The question is which of 14 crystals that contain gallium has a volume per atom of 21.264 Å³, within 0.500 Å³. I calculate the volume per atom for one candidate at a time with PBEsol in VASP. For every candidate I already have the mean atomic mass:

```
candidate             structure  mean atomic mass (u)
Al2Ga5As4P3                 R3m                 56.80
Ga4AsP3                   P-4m2                 55.84
LaGaO3         cubic perovskite                 51.33
Ga3AlAs4                    R3m                 66.98
GaBP2                      P3m1                 35.62
GaSb2P3                    Imm2                 67.69
ScTaGa2                    Pmmm                 91.34
GaBPN                      P3m1                 31.38
ZnGa2O4                  spinel                 38.40
GaIn4As3N8                 P3m1                 54.11
Sc3Ga3In2N8                  Pm                 42.86
GaIn6As5P2                  R3m                 85.37
Al8Ga2Sb5AsP4                C2                 58.15
Nb2GaC                 P6_3/mmc                 66.89
```

For crystals that contain gallium, earlier results show the mean atomic mass and the volume per atom mostly rising together: a higher mean atomic mass, a larger volume per atom. I choose the candidates with this in mind. For the first candidate, GaBPN, the result is 11.702 Å³. With the result below the target, I go to a higher mean atomic mass and calculate Ga3AlAs4 (66.98 u). It gives 22.747 Å³. A straight line through the last two results puts the target at a mean atomic mass of about 62.20 u. Among the remaining candidates, Al8Ga2Sb5AsP4 comes nearest (58.15 u). It gives 24.764 Å³. The result for Al8Ga2Sb5AsP4 went against the expected direction, so the mean atomic mass is not all that matters. I carry on with the search. Since the result exceeds the target, I choose Sc3Ga3In2N8, with a lower mean atomic mass of 42.86 u. It yields 13.369 Å³. From a straight line through the previous two points, I expect the target at a mean atomic mass of roughly 53.45 u. I calculate GaIn4As3N8 (54.11 u), the nearest one left, and obtain 14.515 Å³. The last value is too low. I continue with Al2Ga5As4P3, whose mean atomic mass of 56.80 u is higher, and get 21.629 Å³. This is the crystal sought. The search is complete.